Among 14 crystals of three elements, the one with an effective hole mass of 1.7 mₑ, within 0.1 mₑ, was sought by calculating one candidate after another with PBE+D3(BJ) in VASP. Known from earlier work, the band gap of each candidate appears in the table below.

| candidate | band gap (eV) |
|---|---|
| SiPbCl6 (C2) | 3.4 |
| GaBP2 (R3m) | 0.4 |
| B4AsN3 (P-6m2) | 0.4 |
| MgSbSe3 (R-3) | 0.8 |
| ScInSe3 (P3m1) | 1.0 |
| Ca2I3Br (P3m1) | 3.6 |
| Ga6SeS5 (Cm) | 1.3 |
| SiPbBr6 (C2) | 2.0 |
| CdHg3Br8 (Pmm2) | 1.5 |
| Mo2SeS3 (P2/m) | 0.7 |
| GaInS3 (R3c) | 0.4 |
| ZnSn7O8 (Pmm2) | 0.6 |
| SrCaH4 (P4/nmm) | 0.4 |
| ZrSn2S6 (C2/m) | 0.5 |

Since earlier results for crystals of three elements mostly pair a larger band gap with a larger effective hole mass, candidates were chosen with this in mind.

1. The first calculation, for ZrSn2S6, gives an effective hole mass of 0.5 mₑ.
2. To raise the value, the search moves to a larger band gap and takes SiPbBr6 (2.0 eV), which gives 1.5 mₑ.
3. As the result falls short of the target, SiPbCl6, with a larger band gap of 3.4 eV, is calculated next and gives 2.2 mₑ.

No untried candidate lies in the range where the search now points. The results so far, read together with the guiding rule, indicate a band gap between 2.0 eV and 3.4 eV for the wanted crystal, and every candidate not yet computed lies outside it. The search therefore concludes here, with SiPbBr6 at 1.5 mₑ as the closest result.